Calculations with VASP 6.6.1 at the optB88-vdW level were used to find the biaxial strain in the (0001) plane for which the volume per atom of FeCo4Ni (P3m1) lies within 0.010 Å³ of 11.029 Å³. I could run the calculations only at the following settings: -0.5, 0, +0.5 and +1 %.

At −0.5 %, the first calculation yielded 10.795 Å³. The last result was too low, and because stretching a crystal usually gives it more volume, the following run used +0.5 %. It returned 10.949 Å³. A straight line through the last two runs reaches the target at about +1.02 %. The nearest available setting is +1 %, and it gave 11.025 Å³. This falls within the tolerance, and the search was complete.